## Finding the pressure that gives La2ScAlO6 (P4/mmm) a chosen band gap

The question for La2ScAlO6 (P4/mmm) is at which pressure its band gap reaches 4.165 eV, within 0.005 eV. We answer it with HSE03 calculations in VASP 6.6.1. The crystal structures used here had been relaxed beforehand with PBEsol. Runs exist for 0, 2.5, 5, 7.5 and 10 GPa and for no other settings, so the question has to be answered on this grid.

At 7.5 GPa, the starting point, the result is 4.146 eV. We are below the target, and with only one run the way forward is not clear. At 10 GPa the value is 4.168 eV. This agrees with the target within the tolerance, which concludes the search.